Using biaxial strain in the (001) plane to steer Zn5TeS4 (I-4m2) toward a chosen mean nearest-neighbour distance

We look for the biaxial strain in the (001) plane that brings the mean nearest-neighbour distance of Zn5TeS4 (I-4m2) to 2.3186 Å, within 0.0010 Å, calculating each setting with LDA in VASP. The settings available for the runs are -4.5, -3, -1.5 and 0 %, and no others.

Run one is at -1.5 %. It gives 2.3288 Å. The current value is too high. From physics, stretching a crystal usually moves its atoms apart. That points us to -3 %, and the run gives 2.3192 Å. That is within the tolerance, and the search ends after two runs.